**Finding the biaxial strain in the (0001) plane that gives Ge3Sn3N8 (R-3m) a target band gap**

This search asks at which biaxial strain in the (0001) plane the band gap of Ge3Sn3N8 (R-3m) reaches 1.05 eV, within 0.02 eV. PBE+D3(BJ) calculations in CP2K answer it. Before these calculations, we relax all crystal structures with PBEsol. Runs exist only at the following settings: 0, +0.75, +1.5 and +2.25 %.

We start at +1.5 % and obtain 0.86 eV. The value lies below the target. A single run cannot tell the direction, so we try +2.25 % next and obtain 0.73 eV. Drawing a straight line through the last two results, we expect the target at about +0.40 %. The run at +0.75 %, the nearest option, yields 0.96 eV. A straight line through the last two runs reaches the target at about +0.16 %. The nearest available setting is 0 %, which gives 1.06 eV. The result is close enough to the target, and no further run is needed.